Sought is the share of Si replaced by Ge at which MnFe2Si (Heusler) has a volume per atom of 11.08 Å³, within 0.03 Å³. Calculations with PET-OMat-S in UPET are used. Only 0, 33.3, 66.7 and 100 % are supported as settings for new runs.

Starting at 100 %, the result is 11.45 Å³. The opening run at the outermost setting gave too high a value. The search was accordingly continued on the only side left, with 66.7 %, for which 11.27 Å³ was obtained. A straight line through the last two runs reaches the target at about 32 %. The nearest available setting is 33.3 %, which gives 11.07 Å³. This is within the tolerance, and the search ends.